What we set out to find was the thickness of a film with (110) faces that brought the electron affinity of NbNO (I4_1md) to 4.68 eV within 0.01 eV, using PBEsol calculations in CP2K. Only the settings 5.6, 7, 8.4 and 9.7 Å are admissible for the calculations.

We opened with a run at 9.7 Å. It returned 4.79 eV. That first run, at the outermost setting, gave a value that was too high. Nothing lay past it, so we went the other way to 7 Å, and the result was 4.69 eV. So we had hit the target within the tolerance and stopped.